Calculations with PBEsol in GPAW 26.7.0 are used to find at which share of O replaced by S the band gap of MgO (rock salt) comes to 3.0 eV, within 0.1 eV. The geometries used here come from a prior PBE relaxation. Runs are possible only at 0, 25, 50 and 100 %.

The search begins at 0 %, which gives 4.4 eV.
The first run was at an end of the available range, and the result came out too high. This leaves settings on one side only. The next choice is 50 %, which gives 3.0 eV.
That is close enough to 3.0 eV. No further runs are needed.